# Target volume per atom for ZrTiPb2O6 (I4mm): search over strain along [001] under uniaxial stress

The search looks for the strain along [001] under uniaxial stress that brings the volume per atom of ZrTiPb2O6 (I4mm) to 13.36 Å³ within 0.01 Å³, using PET-MAD-S 1.6+D3(BJ) calculations in UPET. The available settings are 0, +0.8, +1.6 and +2.4 %. Runs at other settings are not possible.

Run 1 at +0.8 %: 13.42 Å³.

It is known that stretching a crystal usually gives it more volume. As the value so far is too high, 0 % is chosen next and yields 13.36 Å³. Result at 0 %: 13.36 Å³. This meets the target, and the search ends after two runs.